Crystals of space group P4/mmm that contain oxygen: locating a crystal with a prescribed density

From 10 crystals of space group P4/mmm that contain oxygen, a crystal with a density of 4.963 g/cm³, within 0.100 g/cm³, was sought. Each candidate was calculated individually with PET-OMat-S in UPET 0.3.1. Known values of the mean atomic mass for all candidates were as follows.

| candidate | mean atomic mass (u) |
|---|---|
| SrTaSeO2 | 75.91 |
| Sr2ZnOsO6 | 52.68 |
| La2ScAlO6 | 44.58 |
| AlRuBi2O6 | 64.20 |
| Sr2HfPbO6 | 65.69 |
| CrWO6 | 41.48 |
| Ba2TiRuO6 | 51.96 |
| Ru2SnPbO6 | 62.40 |
| SrLaFe2O5 | 46.47 |
| Sr2VGaO6 | 39.19 |

The choice was guided by earlier results for crystals of space group P4/mmm that contain oxygen, in which a higher mean atomic mass mostly went with a higher density.

The search began with Ba2TiRuO6, which gave 6.558 g/cm³.

As the last result was too high, the search moved to a lower mean atomic mass and took CrWO6 (41.48 u), giving 4.994 g/cm³.

This value agreed with the target of 4.963 g/cm³ within the tolerance, and the crystal was taken as the one sought.